Calculations with r2SCAN in VASP tell us at which pressure the lattice parameter a of ZrHfO4 (P-4m2) equals 3.563 Å within 0.001 Å. Only the settings 0, 2, 4 and 6 GPa are available for a run, and the search stays within them.

At 6 GPa, the first calculation yields 3.555 Å. At this point the value is too low. The next run uses 4 GPa, because pressure usually shortens the lattice parameters, and it gives 3.563 Å. With this value inside the tolerance, no further run is needed.